Calculations with r2SCAN+rVV10 in VASP are used to identify which of 10 crystals of space group P3m1 that contain carbon has a lattice parameter a of 3.194 Å, within 0.030 Å. The candidates are treated one at a time.

The following table gives the mean atomic mass of every candidate, which is known in advance.

```
candidate    mean atomic mass (u)
SiPb3C2                     112.3
HfSi2C3                      45.1
SiGe3C2                      45.0
GeSn6C5                      70.4
ZrHfCN                       73.9
SiSn3C2                      68.0
TiNbCN                       41.7
Ge2Sn3Pb3C4                  97.6
Si2Ge2SnC                    55.4
Ta2Si4GeC5                   50.6
```

For crystals of space group P3m1 that contain carbon, earlier results indicate that the lattice parameter a is mostly larger where the mean atomic mass is higher. The choice of the next candidate follows this.

The first crystal calculated is SiGe3C2, with the result 3.045 Å. This is too low, so a crystal with a higher mean atomic mass is taken next: Si2Ge2SnC, whose mean atomic mass is 55.4 u. It gives 3.208 Å. The search is complete, since this crystal meets the target, 3.194 Å.